**The Young's modulus of crystals that contain tin and the choice of a suitable crystal**

From 12 crystals that contain tin, a crystal is to be identified whose Young's modulus is 177 GPa, within 6 GPa. The Young's modulus is obtained one candidate at a time from MACE-MPA-0 calculations in MACE. Earlier calculations provide the formation energy for every candidate, as shown below.

| candidate | structure | formation energy (eV/atom) |
|---|---|---|
| MgSnPb2Te4 | P2/m | -0.49 |
| HfCd2SnO6 | P4/m | -2.03 |
| Sn2Se3S | R-3m | -0.37 |
| BaSrHfSnO6 | P4/mmm | -2.93 |
| Cu2SnBi | P-6m2 | 0.05 |
| LaCeCu2Sn2 | P-3m1 | -0.54 |
| Ge2SnN4 | I-42d | 0.05 |
| BeCdSnPbAs4 | I-4 | -0.06 |
| Sr2RuSnO6 | Fm-3m | -2.07 |
| CuPdSn2 | P3m1 | -0.27 |
| Sr2ZrSnO6 | C2/m | -2.91 |
| MgSnSeC | R3m | 0.28 |

Among crystals that contain tin, the Young's modulus has in earlier results mostly fallen as the formation energy rises, and the search is guided accordingly.

Starting with BaSrHfSnO6, the calculated Young's modulus is 225 GPa. The result lies above the target. The next choice is therefore Sr2RuSnO6, whose formation energy of -2.07 eV/atom is higher. Its result is 181 GPa. This lies within the tolerance, and the crystal is accordingly the one sought.